## Crystals of space group Pm-3m that contain bromine screened for a prescribed band gap

The aim is to identify which of 9 crystals of space group Pm-3m that contain bromine has a band gap of 4.545 eV within 0.200 eV. Candidates are calculated one after another with PBE in VASP 6.6.1.

Below, each candidate is listed with its volume per atom from earlier calculations.

```
candidate  volume per atom (Å³)
La3CoBr3                  31.47
Ba3CaBr8                  36.90
GaBi3Br3                  33.19
Na4Br3Cl                  26.28
Ce3GaBr3                  31.26
NaLi3Br4                  22.78
Na3LiBr4                  26.04
Cs3BrO                    40.84
La3ScBr3                  34.59
```

In earlier results for crystals of space group Pm-3m that contain bromine, the band gap is mostly smaller when the volume per atom is larger. The selection of candidates is based on this.

1. The calculation of GaBi3Br3 is carried out first and gives 0.000 eV.
2. This result is below the target, so a crystal with a smaller volume per atom is taken next: NaLi3Br4, whose volume per atom is 22.78 Å³. It gives 4.591 eV.

The target is thereby met within the tolerance, and this crystal is taken as the one looked for.